## Which crystal to pick among films that contain aluminium for a target electron affinity

Using HSE03 in the unnamed code, the electron affinity was calculated for one candidate at a time, to find which of 8 films that contain aluminium reaches 2.0 eV, within 0.1 eV. Be aware that the structures were not relaxed with the same method. The relaxation was done earlier with PBEsol.

Previous calculations already provide the band gap for all candidates. They are collected in the table.

```
candidate             crystal structure                     film  band gap (eV)
AlInP2(010)                      Pmc2_1                   13.8 Å            2.0
ScAlGaN3(11-20)                    P3m1                    8.1 Å            2.7
Li10V3Al5Co2O20(100)                  –  10 Å, Co at the surface            0.4
AlIn4As2P3(11-20)                   R3m                    8.3 Å            1.7
AlGa4P5(11-20)                      R3m                    7.7 Å            1.7
Li2VAlO4(100)                         –   10 Å, V at the surface            2.7
TaAlO4(001)                        C2/m                    6.1 Å            5.8
AlBiO3(11-20)                       R-3                   10.1 Å            3.6
```

Earlier results for films that contain aluminium show that those with a larger band gap mostly have a smaller electron affinity. This guides the choice of the next candidate. Starting with AlInP2(010), the calculated electron affinity is 3.7 eV. That is too high, so a crystal with a larger band gap comes next: TaAlO4(001), with a band gap of 5.8 eV. It gives 2.0 eV. This crystal is the one we were looking for, so the search stops here.